Searching crystals of the CdI2 type for a given formation energy

The workflow calculates the formation energy of 9 crystals of the CdI2 type, one at a time. It stops when a result lies within 0.01 eV/atom of -0.56 eV/atom. The calculations use PBEsol in GPAW. The table below gives the known volume per atom of each candidate. The values are taken from earlier calculations.

```
candidate,volume per atom (Å³)
SrGe2,24.82
Ta2B,14.30
BaGe2,27.15
V2C,10.65
NiTe2,21.64
Ta2Si,17.22
CaGe2,22.65
PdTe2,23.74
NiSi2,12.46
```

Earlier results for crystals of the CdI2 type show that those with a larger volume per atom mostly have a lower formation energy. This guides the choice of candidates.

The first candidate is SrGe2. Its formation energy comes out as -0.53 eV/atom.

Since the value is too high, the next crystal needs a larger volume per atom. BaGe2 has a volume per atom of 27.15 Å³. Its calculated value is -0.56 eV/atom.

This crystal is the one that was looked for. The search ends here.